Target: minimum direct gap of SiC (wurtzite) at 4.97 eV ± 0.01 eV. Variable: shear strain between [11-20] and [1-100]. Method HSE06, program unnamed. Relaxation was done separately, with r2SCAN. Runs are available only at 0, +2.25, +4.5 and +6.75 %.

At 0 %: 5.06 eV. Result of the first run is above the target. That run already sat at the limit of the range, so the search can only move one way. +2.25 % gives 4.97 eV. The result is close enough to 4.97 eV. Search ends.